Among 17 crystals of space group P6_3/mmc, one with a mean nearest-neighbour distance of 2.471 Å, within 0.040 Å, is sought. Calculations with PW91 in VASP are run one candidate at a time.

The following table lists the candidates with their mean atomic mass, known beforehand.

```
candidate	mean atomic mass (u)
ZrIr3	167.0
Si	28.1
ZrNi3	66.8
ScNb2	76.9
MoB2	39.2
Nb2Al	70.9
V2InC	57.2
Ti2CS	35.0
Mn3Ir	89.3
ScInO3	41.6
MgNb2	70.0
IrRuGe	122.0
Nb2InC	78.2
Ge	72.6
ZrPt3	169.1
Ti2InC	55.6
AlN	20.5
```

Earlier results for crystals of space group P6_3/mmc show a trend. Those with a higher mean atomic mass mostly have a larger mean nearest-neighbour distance. We use this to guide the choice. The search begins with MoB2. Its mean nearest-neighbour distance is 1.938 Å. Too low. A crystal with a higher mean atomic mass is next. IrRuGe has 122.0 u and gives 2.564 Å. The result is above the target. The next choice is Mn3Ir, with a lower mean atomic mass of 89.3 u. It gives 2.453 Å. This crystal meets the target. The search took three runs.